Which of the crystals that contain sulfur comes closest to a target band gap

Here the task is to pick, out of 9 crystals that contain sulfur, one whose band gap is 0.461 eV, within 0.040 eV. Each candidate is run separately with PBE in ABINIT. The crystal structures had been relaxed with rev-vdW-DF2 before these calculations. For all candidates, the mean atomic mass is known beforehand:

```
candidate         mean atomic mass (u)
W2Se3S (P3m1)                      106
ReMoS4 (P-6m2)                      68
SnS (Pnma)                          75
ZnCdSeS (P-6m2)                     72
Sn8Se5S3 (Cm)                       90
NbWS4 (Cm)                          67
Al2CuSnS5 (P3m1)                    44
TiWSe2S2 (P3m1)                     76
ZnSnSeS (P-6m2)                     74
```

To pick the next candidate, it helps that earlier results for crystals that contain sulfur show the band gap mostly rising with the mean atomic mass: a higher mean atomic mass tends to mean a larger band gap. For SnS, the first candidate, the calculation gives 0.812 eV. Since the result is above the target, I picked NbWS4, with a lower mean atomic mass of 67 u, and got 0.000 eV. Drawing a straight line through the last two points, the target sits near a mean atomic mass of 72 u. The closest remaining candidate is ZnCdSeS at 72 u, which gives 0.450 eV. It falls within the tolerance, so the crystal has been found.